Here we have 8 crystals of space group I-4. We want one whose formation energy is −0.638 eV/atom, give or take 0.060 eV/atom. The runs use MACE-MPA-0 in MACE 0.3.16, one candidate at a time. The volume per atom of every candidate is known from earlier calculations. Here they are.

```
candidate,volume per atom (Å³)
SiGeS4,24.28
Al4InSb4P,28.64
Cd4SiGeO8,14.72
CaTiRuPbO6,12.21
Ga4InAs5,24.85
In2CuAgS4,23.57
Ta5Nb5Si6,15.98
HfSi5N8,10.66
```

We choose the next candidate with a rule from earlier results. For crystals of space group I-4, the formation energy is mostly higher when the volume per atom is larger. We start with Ga4InAs5. The result is −0.319 eV/atom. This lies above the target. So we move to a smaller volume per atom. In2CuAgS4 has 23.57 Å³ and gives −0.462 eV/atom. The value is above the target. Next comes Cd4SiGeO8, whose volume per atom is smaller at 14.72 Å³. The result is −1.727 eV/atom. Too low. We need a larger volume per atom, so we take Ta5Nb5Si6 (15.98 Å³). It gives −0.665 eV/atom. This is the crystal we want. It took four runs to find it.